**Zn6WMoN8 (Pm): density controlled by biaxial strain in the (010) plane**

We sought the biaxial strain in the (010) plane at which the density of Zn6WMoN8 (Pm) reaches 6.48 g/cm³ within 0.01 g/cm³, using MACE-MPA-0 calculations in MACE. Calculations are available only at the following settings: 0, +0.5, +1 and +1.5 %.

We began at +1.5 %, which yields 6.37 g/cm³. Because stretching a crystal usually lowers its density, a value that is too low indicates on which side the target lies. The next run was therefore made at +1 % and yielded 6.41 g/cm³.

A straight line through the last two runs reaches the target at about +0.12 %. The nearest available setting, 0 %, gives 6.48 g/cm³. The tolerance is thus satisfied, and the search terminates after three runs.